The aim was to find the share of Pd replaced by Pt that brings the mean nearest-neighbour distance of Pd (fcc) to 2.7613 Å, within 0.0010 Å. The calculations used PBEsol in GPAW. No setting other than 0, 25, 50, 75 and 100 % is accessible to the calculations.

The initial run at 50 % resulted in 2.7518 Å. The value was too low, but one run cannot show the direction. We therefore ran a second calculation at 75 % and obtained 2.7617 Å. This lies within the tolerance of the target value. No further runs are needed. Between the runs, the value of 2.7613 Å would be reached at roughly 74.0 %.